## Protocol: setting the density of Sb (R-3m) through the biaxial strain in the (0001) plane

The question here is which biaxial strain in the (0001) plane gives Sb (R-3m) a density of 6.880 g/cm³, to within 0.010 g/cm³. Calculations with PBEsol, run in the unnamed code, are used to answer it. Within this protocol, a run can be made at each of -2, -1, 0, +1 and +2 %, and at no setting outside this list.

Run 1 is made at 0 %. It gives 6.771 g/cm³.
The value so far is too low. Since stretching a crystal usually lowers its density, the next run moves to -1 %, which gives 6.835 g/cm³.
A straight line through the last two runs reaches the target at about -1.7 %. The nearest available setting is -2 %, which gives 6.883 g/cm³.
The result lies close enough to the target of 6.880 g/cm³, and the search stops after three runs.

The following table gathers the runs described so far, listed in the sequence in which they were performed.

```
strain (%)  density (g/cm³)
0                     6.771
-1                    6.835
-2                    6.883
```